Among 14 crystals that contain phosphorus, one with a band gap of 0.334 eV, within 0.060 eV, is sought. Candidates are calculated one at a time with RPBE in GPAW. Before these calculations, each structure was relaxed with PBEsol.

The table gives the mean atomic mass, already known, for every candidate.

| candidate | structure | mean atomic mass (u) |
|---|---|---|
| HfTiNb4Mn2P4 | Pm | 69.3 |
| YPS4 | I-4 | 41.4 |
| In8Sb3As4P | R3m | 100.9 |
| GaInP2 | P3m1 | 61.6 |
| GaIn2P3 | P3m1 | 65.4 |
| AlGa2Sb2P | P3m1 | 73.5 |
| GaIn3P4 | P-43m | 67.3 |
| In3AsP2 | P3m1 | 80.2 |
| Zr4Al2SbP | Pm | 71.4 |
| Al3Ga2P5 | Imm2 | 37.5 |
| ScTaSbP | P6_3mc | 94.7 |
| ScGaP2 | P3m1 | 44.2 |
| ZnCu5BiAsP2 | Amm2 | 72.9 |
| InP | zinc blende | 72.9 |

In earlier results for crystals that contain phosphorus, the band gap is mostly smaller where the mean atomic mass is higher. Candidates are chosen accordingly. Starting with ScGaP2 gives 1.125 eV. To bring the value down, GaIn3P4 with a higher mean atomic mass (67.3 u) is calculated next: 0.995 eV. Too high, hence a higher mean atomic mass. In3AsP2, at 80.2 u, gives 0.353 eV. The value falls inside the tolerance, so the search stops with this crystal.